The task was to find the biaxial strain in its plane that brought the band gap of ZnSnSe2 (single layer) to 1.964 eV, within 0.040 eV. Each run was a GLLB-SC calculation done in GPAW 26.7.0. All structures had been relaxed with r2SCAN before we ran the calculations described here. We could only run calculations at 0, +1.2, +2.4 and +3.6 %, so we limited the search to these settings.

We started at 0 % and got 2.494 eV. We had started at one end of the range, and the result there was already too high. Because no setting lay further out on that side, the search could only continue in the other direction. The next run used +1.2 % and returned 2.242 eV.

From the last two points, a straight line gave about +2.5 % for the target. The nearest available setting was +2.4 %. It gave 1.971 eV. The value lay within the tolerance, and the search was complete after three runs.